Which of 10 crystals that contain scandium has a band gap of 2.597 eV, within 0.100 eV? The band gap is calculated with PBE in Quantum ESPRESSO 7.5, one candidate at a time. Earlier calculations give the mean nearest-neighbour distance for every candidate, as listed below.

```json
[
  {"candidate": "Sc2CO (P-6m2)", "mean nearest-neighbour distance (Å)": 2.20},
  {"candidate": "ScBN2 (R3m)", "mean nearest-neighbour distance (Å)": 1.71},
  {"candidate": "ScGa2InN4 (P3m1)", "mean nearest-neighbour distance (Å)": 2.02},
  {"candidate": "NaScSe2 (R-3m)", "mean nearest-neighbour distance (Å)": 2.80},
  {"candidate": "LaScO3 (P3m1)", "mean nearest-neighbour distance (Å)": 2.19},
  {"candidate": "Sr2ScVO6 (I4/m)", "mean nearest-neighbour distance (Å)": 2.06},
  {"candidate": "ScGaO3 (R3c)", "mean nearest-neighbour distance (Å)": 1.98},
  {"candidate": "ScSbO4 (Cmmm)", "mean nearest-neighbour distance (Å)": 2.02},
  {"candidate": "YSc3Al2N6 (P-3m1)", "mean nearest-neighbour distance (Å)": 2.20},
  {"candidate": "YScCu2 (Heusler)", "mean nearest-neighbour distance (Å)": 2.92}
]
```

Within crystals that contain scandium, the band gap has mostly been smaller where the mean nearest-neighbour distance is larger, according to earlier results. This rule, limited to crystals that contain scandium, steers the choice of candidates. We begin with ScGa2InN4. Its band gap comes out as 1.098 eV. Because this is too low, we try ScBN2, which has a smaller mean nearest-neighbour distance (1.71 Å), and obtain 2.563 eV. The result for ScBN2, 2.563 eV, meets the target. In total the search needed two runs.